**Finding the pressure that gives MgSiO3 (R-3) a chosen lattice parameter c**

For MgSiO3 (R-3) we are looking for the pressure that gives a lattice parameter c of 13.57 Å, with a tolerance of 0.02 Å. The calculations use rigid-ion Morse in LAMMPS. Keep in mind that runs are possible only at 0, 3, 6, 9 and 12 GPa, and at no other setting.

Starting at 0 GPa, we get 13.81 Å.
The value so far is too high. We know that pressure usually shortens the lattice parameters, so the next setting should be on the side this points to. That is 6 GPa, and it gives 13.65 Å.
If we draw a straight line through the last two points, it hits the target near 9.0 GPa. So we run at 9 GPa, the closest available setting, and get 13.58 Å.
That is within the tolerance, and the search stops after three runs.